## Choice of strain along [110] under uniaxial stress for a set lattice thermal conductivity at 300 K of CeO2 (fluorite)

The question is at which strain along [110] under uniaxial stress the lattice thermal conductivity at 300 K of CeO2 (fluorite) reaches 10.5 W/(m K), within 0.1 W/(m K). Calculations with PET-OMat-S in UPET answer it. Runs are available only at the following settings: 0, +0.8, +1.6 and +2.4 %.

Starting at 0 % gives a value of 11.6 W/(m K). The opening run used the extreme setting at one end. Its value lay above the target. The remaining candidates all lie on one side of it. Of these, +0.8 % comes next. It yields 11.1 W/(m K).

The last two runs define a straight line. It meets the target at about +1.76 %. At +1.6 %, the nearest setting, the value is 10.8 W/(m K). Drawing a straight line through the last two results gives about +2.40 %. The closest setting available is +2.4 %. It yields 10.5 W/(m K). This value counts as a match for the target of 10.5 W/(m K). The search ends here.